### Finding a match for a given lattice parameter a in crystals of space group P4/mmm that contain sulfur

Search among 14 crystals of space group P4/mmm that contain sulfur for a lattice parameter a of 3.9320 Å, tolerance 0.0200 Å. Method: revTPSS in VASP, one candidate per run.

For every candidate, the mean atomic mass is known in advance. It is given below.

| candidate | mean atomic mass (u) |
|---|---|
| LiBiS2 | 70.01 |
| PbSnS2 | 97.51 |
| Ge2SeS | 64.07 |
| Sn4Se3S | 92.98 |
| Mg2TeS | 52.07 |
| Pb2SeS | 131.36 |
| Pb4TeSe2S | 143.30 |
| Sn2TeS | 99.27 |
| Ge2TeS | 76.23 |
| Ge4TeSe2S | 76.02 |
| Li2BiSbS4 | 59.11 |
| Sn2SeS | 87.11 |
| Hg4TeSe2S | 140.00 |
| Pb4Se3S | 137.22 |

Guide for the choice: among crystals of space group P4/mmm that contain sulfur, a higher mean atomic mass has mostly come with a larger lattice parameter a in earlier results. Sn4Se3S is calculated first and gives 4.1889 Å. The result is above target. We move to a lower mean atomic mass and pick Ge4TeSe2S (76.02 u). Result: 4.0079 Å. Linear estimate from the last two results: mean atomic mass near 68.91 u. Closest remaining candidate: LiBiS2, at 70.01 u. Result: 3.9747 Å. A straight line through the last two results puts the target at a mean atomic mass of about 62.28 u. Of those left, Ge2SeS comes nearest (64.07 u). It gives 3.8730 Å. Search closed. Based on the results so far and the search rule, the target crystal should have a mean atomic mass between 64.07 u and 70.01 u. No untried candidate falls in that range. The closest result was that of LiBiS2, at 3.9747 Å.